Which of 11 crystals that contain nitrogen has a band gap of 0.946 eV, within 0.100 eV? We calculate the band gap for one candidate at a time with PBE+D2 in ABINIT. All structures used here had first been relaxed with PBE.

The mean atomic mass of each candidate is already known and is listed below.

```
candidate     structure  mean atomic mass (u)
ScIn3N4           P-43m                 55.68
LiAlSi2N4           I-4                 18.27
ScGaN2             P3m1                 35.67
AlAgSi2N4           I-4                 30.88
InN         zinc blende                 64.41
YGaN2              P3m1                 46.66
ScN         zinc blende                 29.48
GaAlN2             P3m1                 31.18
GaInN2             P3m1                 53.14
MgGeN2             R-3m                 31.24
Si2Ge3SnN8           Pm                 36.06
```

For crystals that contain nitrogen, earlier results suggest that the band gap is mostly smaller where the mean atomic mass is higher. We let this guide the search.

For the first candidate, Si2Ge3SnN8, the calculation gives 2.046 eV.

To bring the result down, we choose GaInN2, whose mean atomic mass is higher at 53.14 u. The calculation gives 0.258 eV.

The straight line through the last two results meets the target at a mean atomic mass of about 46.57 u, so YGaN2, with 46.66 u, comes next. It gives 0.887 eV.

So this is the crystal in question, and no further candidates need to be checked.